**Screening crystals of three elements for a target effective hole mass**

Among 10 crystals of three elements, the workflow seeks one with an effective hole mass within 0.05 mₑ of 1.00 mₑ, calculating the effective hole mass with SG4 in VASP for one candidate at a time.

The minimum direct gap of every candidate is known from earlier calculations and is listed below.

| candidate | structure | minimum direct gap (eV) |
|---|---|---|
| Al2SbAs | R3m | 0.392 |
| Bi2TeO6 | Cmce | 1.373 |
| MgCd4Te5 | R3m | 0.931 |
| AlAgTe2 | P-4m2 | 0.610 |
| Ba2MgO3 | P-3m1 | 2.271 |
| Cd2GeO4 | I-42d | 1.085 |
| LaLuSe3 | Pnma | 1.670 |
| Ca2MgO3 | P-3m1 | 4.253 |
| HfCdN2 | I4_1/amd | 1.688 |
| MgGeN2 | I-42d | 2.581 |

Earlier results for crystals of three elements indicate that those with a larger minimum direct gap mostly have a larger effective hole mass, and the search uses this. First, MgCd4Te5 is calculated. Its effective hole mass is 0.21 mₑ. To raise the result, Ba2MgO3 is tried, with a larger minimum direct gap of 2.271 eV. It gives 1.02 mₑ. With this crystal the target 1.00 mₑ is met, and the search ends after two runs.